### Target change in volume per atom in phosphorus-doped crystals that contain nitrogen

Search among 12 phosphorus-doped crystals that contain nitrogen for a change in volume per atom of 3.95 % (tolerance 0.20 %). Each candidate run separately, SevenNet-0 in SevenNet. Known values of distance to the site's neighbours from previous calculations, per candidate:

```
candidate,crystal structure,defect,mean distance to neighbours (Å)
Zr3CN2,P-6m2,"P-doped, cell of 36 atoms",2.488
Th2SeN2,I4/mmm,"P-doped, cell of 25 atoms",3.770
ZrHfN2,P-6m2,"P-doped, cell of 36 atoms",2.451
Ca6Pb2SeN,Fm-3m,"P-doped, cell of 40 atoms",2.749
TaNb2N3,P-6m2,"P-doped, cell of 24 atoms",2.409
GaAlN2,R3m,"P-doped, cell of 28 atoms",2.270
ZrNbCN,P4/mmm,"P-doped, +3.6% biaxial strain in the (001) plane, cell of 32 atoms",2.495
HfN,rock salt,"P-doped, cell of 32 atoms",2.413
MoN,P6_3/mmc,"P-doped, cell of 32 atoms",2.335
Zr2SN2,P6_3/mmc,"P-doped, cell of 40 atoms",2.985
Al2InN3,Cmc2_1,"P-doped, cell of 36 atoms",2.268
Hf3Ti2N5,C2/m,"P-doped, cell of 30 atoms",2.382
```

Previous results for phosphorus-doped crystals that contain nitrogen: larger distance to the site's neighbours, mostly smaller change in volume per atom. Used to order the candidates.

Began with P-doped Zr3CN2, which gives 1.94 %. Below target, so smaller distance to the site's neighbours next: P-doped Al2InN3, distance to the site's neighbours 2.268 Å, gives 3.87 %. Accepted as the crystal looked for. Total: two runs.